The aim is the biaxial strain in the plane normal to [001] that brings the volume per atom of GaCuSe2 (chalcopyrite) to 22.27 Å³ within 0.10 Å³. The calculations use PBE in the unnamed code. Calculations are available only at -3.39, -0.38, 0, +2.75 and +3.15 %.

A first run at 0 % returns 22.65 Å³.
The value so far is too high. Since stretching a crystal usually gives it more volume, the next run used -0.38 %, which gave 22.57 Å³.
The last step went the right way, yet not far enough. A further run at -3.39 % gives 21.95 Å³.
The search ends unsuccessfully: -3.39 % and -0.38 % are neighbours whose results enclose 22.27 Å³, yet both miss the tolerance. Interpolating linearly gives about -1.84 %. Of the two, -0.38 % is closer, at 22.57 Å³.